Finding the pressure at which Ga3AlAs4 (Amm2) reaches a target lattice parameter a

Which pressure gives Ga3AlAs4 (Amm2) a lattice parameter a of 4.08 Å, within 0.01 Å? Runs with PBE in GPAW 26.7.0 are carried out until this is settled. Only the settings 0, 2, 4, 6 and 8 GPa can be used in the calculations.

At 4 GPa, the calculation yields 4.00 Å.

Because the current value is too low and pressure usually shortens the lattice parameters, the setting is moved accordingly. The run at 0 GPa gives 4.08 Å. The result falls within the tolerance, and the search stops after two runs.